The pressure at which the lattice parameter a of InPd (CsCl type) reaches 3.2018 Å, within 0.0030 Å, is sought here by calculations with PET-OMAD-S in UPET. The settings considered here are restricted to 0, 3, 6 and 9 GPa.

The search is begun at 0 GPa, where 3.2478 Å is found.

It is known that pressure usually shortens the lattice parameters. With the current value too high, the calculation was therefore repeated at 6 GPa, which yielded 3.2022 Å. The result is therefore sufficiently close to the target of 3.2018 Å, and no further runs were needed.